Among 9 crystals of space group I4mm, the one with a density of states at the Fermi level of 0.420 states/eV per atom, within 0.040 states/eV per atom, is sought. Candidates are calculated one after another with PBE, using GPAW. Earlier calculations give the following values of volume per atom for the candidates.

```
candidate  volume per atom (Å³)
VSiGe                    13.902
TaSiGe                   15.630
CoNiMo                   12.396
CoNiRu                   11.887
WMoO5                    17.866
MoSiGe                   14.471
FeCoNi                   11.265
VWO5                     16.899
WSiGe                    14.555
```

Earlier results for crystals of space group I4mm show that a larger volume per atom mostly goes with a lower density of states at the Fermi level. This tendency guided the choice of candidates. The search begins with FeCoNi, which gives 1.246 states/eV per atom. To lower the result, a candidate with a larger volume per atom is selected: WSiGe (14.555 Å³), giving 0.141 states/eV per atom. From the last two results, a linear estimate gives a volume per atom of roughly 13.724 Å³. The nearest remaining candidate, VSiGe, has 13.902 Å³ and gives 0.430 states/eV per atom. This crystal is therefore the one sought.